You want to know what biaxial strain in the (001) plane brings the mean nearest-neighbour distance of Zr3HfTi2N6 (Cm) to 2.1989 Å, give or take 0.0006 Å. I find out with PET-OMat-S in UPET. The available runs cover -1, -0.5, 0, +0.5 and +1 %, with nothing in between.

The first result, at +1 %, is 2.2014 Å. The value so far is too high. Since stretching a crystal usually moves its atoms apart, I move to +0.5 %, which gives 2.2011 Å. The last step goes the right way but not far enough, so I move on to 0 %. It gives 2.1991 Å. This lies within the tolerance, so I stop the search.